Which of 8 crystals of space group P6_3mc comes to a maximum zone-centre phonon frequency without LO shift of 335 cm⁻¹, within 8 cm⁻¹? Calculations with rev-vdW-DF2 in CP2K, made one candidate at a time, answer this. The table below lists the volume per atom of each candidate, taken from earlier calculations.

| candidate | volume per atom (Å³) |
|---|---|
| WS2 | 17.843 |
| WSeS | 19.422 |
| SnS2 | 23.301 |
| KSnAs | 32.422 |
| ZrTeSe | 28.587 |
| MoSeS | 19.451 |
| KSnP | 30.196 |
| KSnSb | 37.584 |

Earlier results for crystals of space group P6_3mc show that those with a larger volume per atom mostly have a lower maximum zone-centre phonon frequency without LO shift, and I used this to guide the choice.

I began with WSeS, which gave 410 cm⁻¹. With the result too high, a larger volume per atom was called for, and SnS2 (23.301 Å³) came next, giving 337 cm⁻¹. This crystal is the one that was sought, and the search ended after two runs.